Which of 13 crystals that contain yttrium has a density of 7.46 g/cm³, within 0.10 g/cm³? The density is calculated for one candidate at a time with PET-OMat-S in UPET 0.3.1. The following table gives the known mean atomic mass of every candidate.

| candidate | structure | mean atomic mass (u) |
|---|---|---|
| YNb | Cm | 90.91 |
| YIn3N4 | Pmmm | 61.17 |
| LaLuY2O6 | Cm | 58.77 |
| Y2CoAgBi2 | R3m | 127.10 |
| YPd3 | Cu3Au type | 102.04 |
| YGa9In2N12 | P1 | 46.42 |
| YB2 | P6/mmm | 36.84 |
| Y2ZnO4 | R3m | 43.88 |
| Li2Y2MgSn | P-6m2 | 55.78 |
| Y2Sc3Al2InN8 | Pmm2 | 37.09 |
| Y2ScInO6 | R3 | 43.36 |
| Y2MnAlO6 | R-3 | 35.57 |
| Y2MnFeO6 | P-6m2 | 38.46 |

Among crystals that contain yttrium, a higher mean atomic mass mostly goes with a higher density, according to earlier results. The search uses this. The first candidate is Y2MnAlO6, with a calculated density of 5.37 g/cm³. This is too low, so the next candidate has a higher mean atomic mass: YIn3N4, with 61.17 u. It gives 7.52 g/cm³. This crystal meets the criterion, so no further candidates are checked.